# Crystals that contain potassium: search by longitudinal speed of sound

Target: a longitudinal speed of sound of 5.7 km/s ± 0.1 km/s, among 10 crystals that contain potassium. Each longitudinal speed of sound is calculated individually with PET-OMat-S in UPET 0.3.1. Previous calculations provide the mean nearest-neighbour distance of every candidate, as listed below.

| candidate | structure | mean nearest-neighbour distance (Å) |
|---|---|---|
| K3TeF | Pm-3m | 2.89 |
| K4CuP2 | R-3m | 2.84 |
| KPbBi | Imma | 3.53 |
| KNiO2 | I-42d | 2.08 |
| CsK3Cl4 | R-3m | 3.25 |
| K2IrMoO6 | P4/mmm | 2.11 |
| KMnAs | P4/nmm | 2.77 |
| KMnO2 | I-42d | 2.14 |
| K3NbSe4 | R3c | 2.78 |
| KCuH3 | cubic perovskite | 2.02 |

Previous results for crystals that contain potassium show mean nearest-neighbour distance and longitudinal speed of sound moving in opposite directions in most cases, with a larger mean nearest-neighbour distance usually paired with a lower longitudinal speed of sound. This guides the selection. We start with K4CuP2. Its longitudinal speed of sound comes out as 3.8 km/s. Too low. The next candidate, KMnO2, has a smaller mean nearest-neighbour distance of 2.14 Å and gives 4.7 km/s. That is too low, so a crystal with a smaller mean nearest-neighbour distance comes next: KCuH3, with a mean nearest-neighbour distance of 2.02 Å. It gives 5.7 km/s. KCuH3 gives 5.7 km/s, which meets the target of 5.7 km/s. In total this needed three runs.